It is to be determined at which strain along [110] under uniaxial stress a uniaxial stress of -3.5 GPa ± 0.4 GPa is obtained for Ba2ZrTiO6 (P4/mmm). MACE-MPA-0 calculations are run in MACE for this. Runs can be performed at the following settings only: -1.5, -0.75, +0.75 and +1.5 %.

The search is started at +0.75 %, where 1.7 GPa results.

Because more stretching needs more tensile stress, a value that is too high indicates on which side the next setting should lie. The setting -1.5 % was taken and yielded -3.6 GPa.

This result is accepted, as it falls within the tolerance of the target. The search required two runs.